What we set out to find was the biaxial strain in the (110) plane that brought the volume per atom of ZrGeO4 (I-4m2) to 12.620 Å³ within 0.020 Å³, using LDA calculations in VASP 6.6.1. Only the settings 0, +1.5, +3 and +4.5 % are admissible for the calculations.

The first run, at 0 %, gave 12.195 Å³.

At this point the value was too low. We knew that stretching a crystal usually gives it more volume, so we moved to +3 %, which gave 12.484 Å³.

The linear estimate from the last two runs put the target at about +4.4 %, so we went to +4.5 %, the nearest available setting. That gave 12.621 Å³.

That fell inside the tolerance, and we were done after three runs.

The runs we described are gathered here in the order in which we carried them out.

```
strain (%)  volume per atom (Å³)
0                         12.195
3                         12.484
4.5                       12.621
```